From 11 crystals that contain aluminium, a crystal with a formation energy of −2.448 eV/atom, within 0.100 eV/atom, was sought. Each candidate was calculated individually with MACE-MPA-0+D3(BJ) in MACE.

The mean atomic mass was already known for every candidate and is listed below.

| candidate | mean atomic mass (u) |
|---|---|
| Al4SbAs2P (P3m1) | 51.3 |
| MgAlInO4 (R3m) | 32.9 |
| Al2AsCNO (R-3m) | 28.5 |
| Al2Ga2GeO8 (C2/m) | 30.3 |
| Al6SbAs2P3 (Cm) | 43.9 |
| Sc2AlGaO6 (R3) | 28.3 |
| AlGa5Sb4As2 (C2) | 84.4 |
| ScAlO3 (I4/mcm) | 24.0 |
| Al2CO (P-6m2) | 20.5 |
| Al5InP6 (P3m1) | 36.3 |
| NbAlFe2 (Heusler) | 57.9 |

For crystals that contain aluminium, previous results indicated that a higher mean atomic mass was mostly accompanied by a higher formation energy. This trend was used to choose the next candidate.

1. The initial candidate, NbAlFe2, gave a formation energy of −0.419 eV/atom.
2. Since the value exceeded the target, the next candidate had a lower mean atomic mass. This was Sc2AlGaO6 (28.3 u), which gave −3.167 eV/atom.
3. From the last two results, a straight line indicated a mean atomic mass of about 36.0 u. Of the crystals not yet calculated, Al5InP6 (36.3 u) was closest and gave −0.489 eV/atom.
4. A straight line through the last two results placed the target at a mean atomic mass of about 30.4 u. Of the remaining candidates, Al2Ga2GeO8 came closest (30.3 u) and gave −2.488 eV/atom.

This crystal met the requirement, and the search ended after four runs.